The lattice parameter c of Ta2N (P-31m) was to be brought to 4.932 Å, within 0.001 Å, by choice of the share of N replaced by C. The runs used PBE in the unnamed plane-wave code. The set of settings was fixed in advance at 0, 33.3, 66.7 and 100 %, so runs could be made at these values only.

At 33.3 %, the first run gave 4.944 Å. Too high so far. One run alone could not show the direction, and a second was made at 100 %, with 4.932 Å. This was within the tolerance, and the search ended after two runs.